This section determines the strain along [100] under uniaxial stress at which the mean nearest-neighbour distance of VMoGe4 (P2_1/m) reaches 2.5988 Å, within 0.0004 Å. The question is answered by calculations with PBE in SIESTA. Calculations can be performed only at the following settings: -3, -2, -1 and 0 %.

The search begins at 0 %, where the result is 2.6001 Å.

It is known that stretching a crystal usually moves its atoms apart. As the value at this stage is too high, the search proceeds to -1 %, which gives 2.5979 Å. Although the results for the adjacent settings -1 % and 0 % enclose the target of 2.5988 Å, both lie outside the tolerance. Of the two, -1 % gives the closer value, 2.5979 Å. On a linear interpolation the target would be reached at about -0.6 %.